SiO2 (P6_322): finding the pressure for a given mean nearest-neighbour distance

The mean nearest-neighbour distance of SiO2 (P6_322) is to be brought to 1.615 Å, within 0.001 Å, by choosing the pressure. Each run is a BLYP calculation in Quantum ESPRESSO. We may carry out runs at 0, 2, 4, 6 and 8 GPa and at no intermediate or additional settings.

We start at 8 GPa and obtain 1.611 Å.

So far the result is too low, and pressure usually brings the atoms closer together. This points to 6 GPa, where we obtain 1.615 Å. That lies within the tolerance, and the search is complete after two runs.